Which of these 10 films with (001) faces has an ionisation energy of 4.59 eV, within 0.20 eV? To find out, I calculate the ionisation energy for one candidate at a time with PBEsol in Quantum ESPRESSO 7.5.

Here is the mean nearest-neighbour distance of each candidate, as known from earlier calculations:

| candidate | crystal structure | film | mean nearest-neighbour distance (Å) |
|---|---|---|---|
| Cs2Se(001) | Pnma | 5.3 Å | 3.39 |
| BeO(001) | P4_2/mnm | 10.8 Å | 1.59 |
| MnF2(001) | rutile | 5.0 Å | 1.95 |
| RbLiF2(001) | C2/c | 7.7 Å | 2.02 |
| PbSe(001) | rock salt | 18.5 Å | 2.91 |
| PdRuSi2(001) | P2_1 | 4.7 Å | 2.41 |
| KF(001) | rock salt | 10.6 Å | 2.62 |
| Cs2Te(001) | Pnma | 17.1 Å | 3.68 |
| ZrO2(001) | Pnma | 12.9 Å | 2.08 |
| ZrTiO4(001) | I4_1/a | 5.2 Å | 1.88 |

For films with (001) faces, earlier results suggest that the mean nearest-neighbour distance and the ionisation energy mostly move in opposite directions: a larger mean nearest-neighbour distance tends to mean a lower ionisation energy. I chose the candidates with this in mind.

I started with ZrO2(001), which gave 7.62 eV. The value is too high, so the next choice was Cs2Se(001), whose mean nearest-neighbour distance is larger at 3.39 Å. It came out at 2.32 eV. The linear estimate from the last two results is a mean nearest-neighbour distance of about 2.83 Å. The remaining candidate nearest to that is PbSe(001), at 2.91 Å, and it gave 4.47 eV. That matches the target of 4.59 eV within the tolerance, so this is the crystal I was looking for. It took three runs to find it.